Locating the biaxial strain in the (001) plane at which AlGaS3 (Cc) attains a required in-plane stress

We sought the biaxial strain in the (001) plane at which the in-plane stress of AlGaS3 (Cc) reaches -0.949 GPa, within 0.100 GPa, using r2SCAN calculations in VASP. Runs are available at -1.5, -0.75, +0.75 and +1.5 % and at no other settings.

We began at -1.5 %, which yields -1.236 GPa.

Because more stretching needs more tensile stress, a result that is too low points towards -0.75 %. The calculation at that setting gives -0.584 GPa. Although the target of -0.949 GPa is bracketed by the results for the adjacent settings -1.5 % and -0.75 %, both lie outside the tolerance. Of the two, -1.5 % gives the closer value, -1.236 GPa. Linear interpolation suggests that the target would be reached at roughly -1.17 %.